**Search over biaxial strain in the (0001) plane for the density of Zr2InC (P6_3/mmc)**

This search looks for the biaxial strain in the (0001) plane that gives Zr2InC (P6_3/mmc) a density of 6.943 g/cm³, with a tolerance of 0.020 g/cm³. All runs use PBEsol in CP2K. The available settings are limited to -1, 0, +1 and +2 %.

The run at 0 % comes first and gives 7.085 g/cm³. So far the value was too high. The next setting, +2 %, lies on the side indicated by the fact that stretching a crystal usually lowers its density. Its result was 6.885 g/cm³.

A linear estimate from the last two results puts the target near +1.4 %. The closest setting is +1 %, which gives 6.984 g/cm³. The target of 6.943 g/cm³ falls between the results of the neighbouring settings +1 % and +2 %. No setting lies between them, and neither result is within the tolerance. +1 % gives the closest value, 6.984 g/cm³. Linear interpolation estimates the crossing at about +1.4 %.